# Screening crystals of space group P4mm that contain copper for a given degree of spin polarisation near the Fermi level

Among 9 crystals of space group P4mm that contain copper, one with a degree of spin polarisation near the Fermi level of 67.48 %, within 2.00 %, is sought. Candidates are calculated one at a time with PBE in GPAW. Earlier calculations supply the volume per atom for all candidates, which are listed here.

| candidate | volume per atom (Å³) |
|---|---|
| Ti2CoCu | 13.936 |
| TiAlNiCu | 13.413 |
| TiCoCuPd | 13.394 |
| Co3Ni3Cu2 | 11.214 |
| Co2NiCu4Pt | 12.189 |
| TiFeCoCu | 12.642 |
| CoNiCuPt | 12.512 |
| TiCoNiCu | 12.261 |
| TiCoCuRu | 13.121 |

For crystals of space group P4mm that contain copper, earlier results show that the degree of spin polarisation near the Fermi level is mostly lower when the volume per atom is larger, so the next candidate is chosen with that in mind.

The first candidate is CoNiCuPt, and its degree of spin polarisation near the Fermi level comes out as 56.58 %. The result is too low. Next is Co2NiCu4Pt, whose volume per atom is smaller at 12.189 Å³, and it gives 53.48 %. With Co2NiCu4Pt, the result moves away from the target despite its volume per atom. The rule of thumb is only a guide, and the search continues. Since the value is too low, Co3Ni3Cu2 follows, with its smaller volume per atom of 11.214 Å³. The result is 68.80 %. It is therefore the crystal that was sought, and no further candidates need checking.